Finding the strain along [111] under uniaxial stress at which CaIn (CsCl type) reaches a target density

The aim was to find the strain along [111] under uniaxial stress that brings the density of CaIn (CsCl type) to 4.483 g/cm³, within a tolerance of 0.007 g/cm³, on the basis of PBE calculations carried out in VASP. Runs can be carried out only at -2, -1, 0, +1 and +2 %, with no intermediate settings.

The search starts at 0 % with a result of 4.438 g/cm³.

With the current value too low, the choice of the next setting follows from the fact that stretching a crystal usually lowers its density. Accordingly, -1 % is calculated next and yields 4.471 g/cm³.

The value approaches the target but does not yet reach it. Going further, to -2 %, gives 4.505 g/cm³.

The search ends without a setting inside the tolerance. The neighbouring settings -2 % and -1 % give results on either side of 4.483 g/cm³, and of these, -1 % is the closer, with 4.471 g/cm³. Linear interpolation between the two gives about -1.4 % for the target.